This section asks one question. What thickness of a film with (10-10) faces gives LiBr (wurtzite) a band gap of 5.32 eV, within 0.02 eV? Runs with PBEsol+D3 in GPAW settle it. We can compute results at 3.6, 7.2, 10.7 and 14.3 Å, and at no other setting.

First, a run at 14.3 Å. It gives 4.90 eV. The search started from an extreme setting. That run gave a value that was too low. All remaining settings therefore lie on one side. The next choice was 7.2 Å, which gave 5.03 eV.

The value moved the right way but has not reached the target. We continue to 3.6 Å. It yields 5.31 eV. The result lies within the tolerance. No further runs are needed.